Crystals of four elements screened for a given effective electron mass

We searched 11 crystals of four elements for one with an effective electron mass of 0.39 mₑ, within 0.02 mₑ, calculating the effective electron mass of each candidate in turn with PBEsol in VASP 6.6.1.

We started from the minimum direct gap of the candidates, which earlier calculations had already provided, as given below.

| candidate | structure | minimum direct gap (eV) |
|---|---|---|
| MgZnSn2O6 | Cm | 1.626 |
| Ti2SiGeO8 | C2/m | 1.127 |
| SrLa2TiO6 | R32 | 2.226 |
| Mg2HfSnO6 | R3 | 3.454 |
| AlB5As2P4 | Cm | 1.327 |
| Mg2ZnCdTe4 | P3m1 | 1.116 |
| RbInH8N4 | P4/n | 2.609 |
| GaAuSiSe4 | I-4 | 1.065 |
| Mg3Zn3Se5S | P3m1 | 1.696 |
| Cs2Ge2BrCl5 | Cmmm | 0.499 |
| ZrHfSi2Se8 | I-4m2 | 0.904 |

We used a trend seen in earlier results for crystals of four elements: a larger minimum direct gap mostly went with a larger effective electron mass.

The calculation for the first candidate, Cs2Ge2BrCl5, gave 0.11 mₑ.

Since the value was too low, the next candidate had a larger minimum direct gap. This was AlB5As2P4, with a minimum direct gap of 1.327 eV, and it gave 0.30 mₑ.

Drawing a straight line through the last two results gave a minimum direct gap of about 1.719 eV for the target. We chose Mg3Zn3Se5S, whose minimum direct gap of 1.696 eV was nearest among those left, and obtained 0.16 mₑ.

Mg3Zn3Se5S did not follow the rule of thumb, and its result ended further from the target. The minimum direct gap therefore did not fully decide the outcome, and we carried on. With the result too low, we chose RbInH8N4, whose minimum direct gap of 2.609 eV was larger. Its calculation gave 0.41 mₑ.

This was the crystal in question, found after four runs.